Finding the share of Ge replaced by Si that gives ZnGeN2 (Pna2_1) the wanted density

The density of ZnGeN2 (Pna2_1) depends on the share of Ge replaced by Si. Target: 5.05 g/cm³, tolerance 0.05 g/cm³. Each run is a MACE-MPA-0 calculation in MACE 0.3.16. We can run at 0, 25, 50, 75 and 100 % and at no other setting.

First run, at 100 %: 4.74 g/cm³.

Run one was made at an extreme setting and came out too low. That leaves settings on one side only. 75 % is next, with a result of 5.04 g/cm³.

This falls within the tolerance, and the search is done.